Finding a crystal with a target density among crystals of the WC type

Candidate by candidate, PW91 calculations in SIESTA test 10 crystals of the WC type for a density within 0.40 g/cm³ of 6.47 g/cm³. The search can draw on the mean atomic mass, known for all candidates and listed below.

| candidate | mean atomic mass (u) |
|---|---|
| MoP | 63 |
| CuPt | 129 |
| WN | 99 |
| VN | 32 |
| TiO | 32 |
| WP | 107 |
| NbP | 62 |
| TaP | 106 |
| TiS | 40 |
| TiSe | 63 |

The search draws on a trend in earlier results for crystals of the WC type. Those with a higher mean atomic mass mostly show a higher density.

First up is WN, yielding 15.75 g/cm³. To bring the value down, we try TiO, with a mean atomic mass of 32 u, which is lower. It returns 5.41 g/cm³. A linear estimate from the last two results points to a mean atomic mass near 39 u. The closest candidate left is TiS, at 40 u, which yields 4.41 g/cm³. Here the rule of thumb fails: TiS lands further from the target, and the mean atomic mass proves only a rough guide. The search continues. Since the value lies below the target, we choose NbP for its higher mean atomic mass, 62 u. Its result is 6.36 g/cm³. The result for NbP, 6.36 g/cm³, meets the target, and the search ends after four runs.